The task is to pick, from 12 films that contain cadmium, a crystal whose work function is 4.412 eV, give or take 0.080 eV. Each candidate is calculated in turn with PBE, using Quantum ESPRESSO. Earlier calculations give us the mean nearest-neighbour distance of every candidate. These values are collected in the following table.

```
candidate,crystal structure,film,mean nearest-neighbour distance (Å)
Al3CdPd2(111),–,"14 Å, Cd at the surface",2.579
Cd5Se2S3(11-20),R-3m,5.9 Å,2.724
CdSnP2(11-20),R3m,6.3 Å,2.505
CaZnCd(010),Ima2,8.0 Å,2.861
Cd2Pb3(0001),–,"15 Å, Cd at the surface",3.456
Cd3Hg2O5(110),–,"8 Å, Hg at the surface",2.332
ScCd3(0001),P6_3/mmc,4.9 Å,2.991
MgCd(110),Pmma,4.1 Å,2.997
Cd2CuAuPb2(110),F222,4.8 Å,2.718
Sc2Hf3Cd3(0001),–,"10 Å, Cd at the surface",3.004
CdAg2(001),Immm,4.5 Å,2.927
LiCd(111),Fd-3m,15.5 Å,2.849
```

Let us use what is already known about films that contain cadmium. For these crystals, earlier results show that a larger mean nearest-neighbour distance mostly comes with a smaller work function, and this helps us decide which candidate to try. First we take LiCd(111), for which the work function is 3.097 eV. Too low, so next comes Cd3Hg2O5(110) with a smaller mean nearest-neighbour distance of 2.332 Å, giving 5.415 eV. Joining the last two results with a straight line points to a mean nearest-neighbour distance near 2.556 Å. We choose Al3CdPd2(111), whose mean nearest-neighbour distance of 2.579 Å is closest, and get 3.720 eV. From a straight line through the two most recent results, we aim for a mean nearest-neighbour distance of about 2.478 Å. The nearest candidate left is CdSnP2(11-20), at 2.505 Å, and the calculation gives 5.100 eV. Here the search stops without a result. If we follow the rule that guided it and look at the values gathered so far, the mean nearest-neighbour distance we are after should be between 2.505 Å and 2.579 Å. No untried candidate sits inside those bounds. Of all the crystals we computed in four runs, CdSnP2(11-20) came closest, with a value of 5.100 eV.